Target lattice parameter c of AlAgSe2 (I-42d) and the corresponding share of Se replaced by S

The question is at which share of Se replaced by S the lattice parameter c of AlAgSe2 (I-42d) comes to 10.77 Å, within 0.03 Å. It was answered by calculations with PBEsol using GPAW 26.7.0. Runs are restricted to the settings 0, 25, 50, 75 and 100 %.

The first run, at 100 %, gave 10.46 Å. Since the first run, at the outermost setting, gave too low a value, only one direction was left open. Accordingly, 75 % was examined next, and 10.59 Å was obtained. A linear estimate from the last two runs places the target near 40 %. The run was made at 50 %, the closest setting available, and gave 10.75 Å. The value agrees with the target of 10.77 Å within the tolerance, and the search was therefore stopped after three runs.